### Which of the crystals that contain platinum has the wanted degree of spin polarisation near the Fermi level

We seek, among 12 crystals that contain platinum, a crystal with a degree of spin polarisation near the Fermi level of 38.60 %. A deviation of 1.00 % is accepted. Each candidate is calculated separately with optB88-vdW, using VASP 6.6.1.

The volume per atom of each candidate is known from earlier calculations. The values are listed below.

```json
[
  {"candidate": "FeNiPt2", "structure": "Pmmm", "volume per atom (Å³)": 13.71},
  {"candidate": "Ni6PdPt", "structure": "P4/mmm", "volume per atom (Å³)": 12.12},
  {"candidate": "Fe2NiPt", "structure": "P2/m", "volume per atom (Å³)": 12.72},
  {"candidate": "MnPt", "structure": "P4/mmm", "volume per atom (Å³)": 15.04},
  {"candidate": "NiPdPt2", "structure": "Pmmm", "volume per atom (Å³)": 14.52},
  {"candidate": "CoNiPt2", "structure": "Pmmm", "volume per atom (Å³)": 13.46},
  {"candidate": "Mn3AlPt4", "structure": "Im-3m", "volume per atom (Å³)": 15.03},
  {"candidate": "Al2CoPt", "structure": "Heusler", "volume per atom (Å³)": 13.28},
  {"candidate": "CoCu2Pt", "structure": "R3m", "volume per atom (Å³)": 12.92},
  {"candidate": "NiCu2Pt", "structure": "R3m", "volume per atom (Å³)": 12.88},
  {"candidate": "MnNi6Pt", "structure": "P4/mmm", "volume per atom (Å³)": 11.73},
  {"candidate": "FeNi6Pt", "structure": "P4/mmm", "volume per atom (Å³)": 11.61}
]
```

We draw on earlier results for crystals that contain platinum. In these, a larger volume per atom usually comes with a lower degree of spin polarisation near the Fermi level. The search is guided accordingly.

The starting candidate is Mn3AlPt4. The value obtained is 34.77 %.

The result lies below the target. We therefore turn to a crystal with a smaller volume per atom: NiPdPt2, at 14.52 Å³. Its value is 30.34 %.

The rule of thumb fails for NiPdPt2. Its result lies further from the target. So the volume per atom is only a partial guide, and the search continues. Because the last result is too low, the search moves to a crystal with a smaller volume per atom, namely FeNiPt2 (13.71 Å³). The result is 38.81 %.

The result matches the target of 38.60 %. This crystal is the one sought.